### In search of the right pressure: the lattice parameter c of BSbP2 (P3m1)

My question here is simple: what pressure brings the lattice parameter c of BSbP2 (P3m1) to 22.8682 Å, give or take 0.1000 Å? To find out, I ran rev-vdW-DF2 calculations in VASP 6.6.1. Only the following settings could be computed: 0, 1.5, 3 and 4.5 GPa.

At 1.5 GPa, the result is 23.4714 Å.

So far the value was too high. It is well established that pressure usually shortens the lattice parameters, so the next setting to try was 3 GPa, and it gave 22.8802 Å.

That meets the target: at 3 GPa, the value is 22.8802 Å, after two runs in total.